This search looked for the biaxial strain in the (0001) plane that brought the mean nearest-neighbour distance of AlGa2N3 (P3m1) to 1.931 Å, with a tolerance of 0.001 Å, using r2SCAN in VASP 6.6.1. The workflow allowed runs at 0, +1, +2 and +3 % and at no other settings.

At 0 %, the first run gave 1.917 Å. At this point the result was too low. It is known that stretching a crystal usually moves its atoms apart. The search therefore moved to +2 %, which gave 1.931 Å. This met the tolerance, and no further runs were needed. In total, two runs were made.